Determination of the pressure that sets the lattice parameter c of LiMnO2 (Pmmn)

Question: at which pressure does the lattice parameter c of LiMnO2 (Pmmn) reach 5.37 Å, within 0.01 Å? Calculations with CHGNet 0.3.0 in the chgnet package are used to answer it. The settings at which a run can be performed are 0, 2, 4 and 6 GPa, and no intermediate values are available.

Run 1 is made at 0 GPa. Result: 5.44 Å.

The current value is too high. Since pressure usually shortens the lattice parameters, the next run moves to 2 GPa, which gives 5.37 Å. With this result inside the tolerance of the target, the search is complete.